For Hf2CoNi2Si4 (Imm2), the pressure was sought at which the calculated density equals 7.851 g/cm³ within 0.050 g/cm³. All runs used PBE in VASP 6.6.1. At 0, 3, 6 and 12 GPa, and at no other setting, runs could be performed.

The first run, at 0 GPa, gives 7.648 g/cm³. It is known that pressure raises the density. With the current value too low, 3 GPa is chosen next and yields 7.837 g/cm³. That is close enough to 7.851 g/cm³, and the search concludes after two runs.